Finding the strain along [001] under uniaxial stress at which GaB6As (C2) reaches a target volume per atom

Calculations with PBE in the unnamed code are used to find the strain along [001] under uniaxial stress at which the volume per atom of GaB6As (C2) equals 10.89 Å³ to within 0.01 Å³. Only the settings -0.5, 0, +0.5 and +1 % were available for the runs.

With 0 % as the first setting, the result is 10.92 Å³. It is known that stretching a crystal usually gives it more volume. With the present value too high, the next run therefore uses -0.5 %, which yields 10.89 Å³. With this value inside the tolerance, the search is complete after two runs.